For Sn4SeS3 (single layer), the biaxial strain in its plane is sought at which the band gap equals 1.151 eV within a tolerance of 0.010 eV. The calculations use RPBE in GPAW 26.7.0. The geometries on which these values rest were obtained by relaxation with PBEsol. At settings other than 0, +0.75, +1.5 and +2.25 %, no runs could be done.

The search begins at 0 %, where the result is 0.854 eV. Since the search began at an end of the range and the result there is too low, only one side of the range is left to examine. The calculation at +1.5 % gives 1.051 eV. Drawing a straight line through the two most recent results gives an estimate of about +2.26 %. At the nearest available setting, +2.25 %, the value is 1.146 eV. With 1.146 eV at +2.25 %, the target of 1.151 eV is met.